Which of 10 crystals of space group R-3m has a band gap of 0.5 eV, within 0.1 eV? To find out, we calculate the band gap with PBEsol+SOC in GPAW 26.7.0, one candidate at a time. The structures themselves come from an earlier relaxation with r2SCAN, not from the method used for the properties. The mean atomic mass is already known for every candidate and is listed in the table below.

| candidate | mean atomic mass (u) |
|---|---|
| NaScS2 | 33.0 |
| B | 10.8 |
| TaMo | 138.4 |
| KScS2 | 37.0 |
| TiSn3S8 | 55.0 |
| ScInS2 | 56.0 |
| Al | 27.0 |
| Ga | 69.7 |
| BaTiF6 | 37.4 |
| HfZn3Ga3 | 83.4 |

A useful guide here comes from earlier results for crystals of space group R-3m. In these, a higher mean atomic mass is mostly found together with a smaller band gap, and we chose candidates accordingly.

We begin the search with B and obtain a band gap of 1.5 eV. That is too high. The next candidate should have a higher mean atomic mass, so we choose KScS2, with 37.0 u, and obtain 1.6 eV. Against the rule of thumb, KScS2 takes us further from the target. The mean atomic mass is clearly not the whole story, but the search goes on. Since we are above the target, we look for a higher mean atomic mass. For Ga it is 69.7 u, and the result is 0.0 eV. From a linear estimate based on the last two results, a mean atomic mass of about 59.5 u should reach the target. The best match left is ScInS2, at 56.0 u, which gives 0.3 eV. A linear estimate from the last two results points to a mean atomic mass of roughly 46.9 u. Among the crystals not yet calculated, TiSn3S8 is nearest at 55.0 u, and we obtain 0.5 eV. This crystal is therefore the one we set out to find, with 0.5 eV as the target, and no further candidates needed checking.